### Protocol: selecting one of the films with (11-20) faces by its ionisation energy

Using VASP 6.6.1 with PBEsol, I determine which of 15 films with (11-20) faces has an ionisation energy of 5.79 eV, to within 0.05 eV, by calculating one candidate after another. For each candidate the band gap is available from earlier calculations and is listed here.

| candidate | crystal structure | film | band gap (eV) |
|---|---|---|---|
| ZnSnBi2(11-20) | R3m | 4.6 Å | 0.31 |
| Mg2ZnCdS4(11-20) | R-3m | 7.4 Å | 1.10 |
| AlIn4AsP4(11-20) | R3m | 8.3 Å | 1.27 |
| B10Sb2P3N5(11-20) | – | 7 Å, Sb at the surface | 0.35 |
| YScIn2N4(11-20) | R-3m | 6.7 Å | 0.28 |
| KCaCO3F(11-20) | P-6m2 | 7.6 Å | 4.00 |
| Ge(11-20) | P6_3/mmc | 6.0 Å, H-capped | 1.88 |
| GaAlAs2(11-20) | R3m | 16.0 Å | 0.85 |
| CaAlInO4(11-20) | R3m | 6.8 Å | 2.13 |
| Zn3Te2S(11-20) | P3m1 | 6.2 Å | 1.70 |
| AlBAsN(11-20) | R3m | 9.8 Å | 0.64 |
| AlSb(11-20) | – | 11 Å, Sb at the surface | 1.06 |
| AlAs(11-20) | wurtzite | 16.0 Å | 1.44 |
| MgBeSe2(11-20) | P3m1 | 9.7 Å | 2.91 |
| ZnCdTeSe(11-20) | R3m | 4.3 Å | 2.08 |

For films with (11-20) faces, earlier results show the band gap and the ionisation energy mostly rising together: a larger band gap, a higher ionisation energy. I choose the candidates with this in mind. My first calculation is for Zn3Te2S(11-20). It gives 5.45 eV. The value is below the target. I move to ZnCdTeSe(11-20), whose band gap is larger (2.08 eV), and obtain 5.56 eV. I estimate with a straight line through the last two results that the target lies at a band gap of about 2.87 eV. The nearest remaining candidate, MgBeSe2(11-20) (2.91 eV), gives 5.82 eV. With this crystal the target is met, and I end the search after three runs.